Which of these 9 crystals that contain yttrium has an elastic constant C33 of 452.67 GPa, within 10.00 GPa? We'll check them one by one, using PET-OMat-S in UPET 0.3.1. Earlier calculations gave the formation energy for every candidate. The table lists them.

| candidate | formation energy (eV/atom) |
|---|---|
| YHfN2 (P4/mmm) | -1.756 |
| YRu3Pb2 (P6/mmm) | 0.301 |
| YSc4InN6 (P4mm) | -1.528 |
| Y3Sc2AlN6 (P3m1) | -1.644 |
| YAl2Ga4AsN8 (I-4m2) | -0.558 |
| Y2GaN3 (I4/mmm) | -1.078 |
| YNi2P2C (I4/mmm) | -0.620 |
| YScAl2N4 (R3m) | -1.389 |
| Y2Ni2BiSb (R3m) | -0.783 |

For crystals that contain yttrium, a higher formation energy mostly goes with a lower elastic constant C33. That is what earlier results show. So it guides our choice.

For YNi2P2C, the elastic constant C33 is 348.87 GPa. That's our starting point. That's below the target. We go for a lower formation energy: YScAl2N4, with -1.389 eV/atom. Result: 457.36 GPa. That is close enough to 452.67 GPa. We are done after two runs.